Which biaxial strain in the (10-10) plane gives Al4GaSb3P2 (R3m) the wanted density

This entry records a search over biaxial strain in the (10-10) plane for Al4GaSb3P2 (R3m). The target is a density of 3.969 g/cm³, within 0.006 g/cm³, and each run is a PET-MAD-S 1.6 calculation in UPET. The available runs cover -2.25, -1.5, -0.75 and 0 % and nothing in between.

The run at 0 % comes out at 3.928 g/cm³. At this point the value was too low, and it is known that stretching a crystal usually lowers its density. Following that, I tried -1.5 %, which gave 4.008 g/cm³.

A linear estimate gives about -0.77 %. The nearest available setting is -0.75 %, and there the value is 3.969 g/cm³. That is within the tolerance, so I ended the search here after three runs.